### Which share of I replaced by F gives the wanted band gap for NaI (rock salt)

The question was which share of I replaced by F brings the band gap of NaI (rock salt) to 4.0 eV, give or take 0.1 eV. I answered it with PBEsol runs in Quantum ESPRESSO. Keep in mind that the settings are limited to 0, 25, 50, 75 and 100 %.

The starting point was 75 %, which gave 4.5 eV.

That is too high. One run doesn't tell which way to go, so I ran a second one at 25 %. It gave 3.7 eV.

A straight line through the last two runs reaches the target at about 44 %. The nearest available setting is 50 %. It gave 4.0 eV.

This lies within the tolerance of the target. The search took three runs.

Here are all the runs, in the order I made them.

\begin{tabular}{lr}
\hline
share replaced (\%) & band gap (eV) \\
\hline
75 & 4.5 \\
25 & 3.7 \\
50 & 4.0 \\
\hline
\end{tabular}